This entry searches 13 crystals of two elements for an elastic constant C13 of 56.39 GPa within 6.00 GPa. Each candidate is calculated in turn with PET-OMAD-S in UPET. Earlier calculations give the volume per atom of each candidate, listed below.

| candidate | structure | volume per atom (Å³) |
|---|---|---|
| NbW2 | I4/mmm | 16.28 |
| ScTe | NiAs type | 24.54 |
| Al2S3 | R-3c | 17.09 |
| Ni4Mo | I4/m | 11.24 |
| SiGe | wurtzite | 21.19 |
| BaGa2 | P4/nmm | 26.81 |
| SiC3 | P-4m2 | 7.93 |
| TaSi2 | P6_422 | 14.31 |
| BeO | P4_2/mnm | 7.15 |
| CuRu | P4/mmm | 12.61 |
| AlH3 | R-3c | 8.04 |
| Bi4Te3 | R-3m | 33.57 |
| HfCd | P4/nmm | 20.67 |

Within crystals of two elements, earlier data link a larger volume per atom with a lower elastic constant C13 in most cases. This guides the choice, and the rule is not applied beyond crystals of two elements.

SiC3 comes first and gives 132.39 GPa. This is too high, so a crystal with a larger volume per atom is next: Al2S3, with 17.09 Å³. It gives 59.05 GPa. Al2S3 meets the target with 59.05 GPa, after two runs.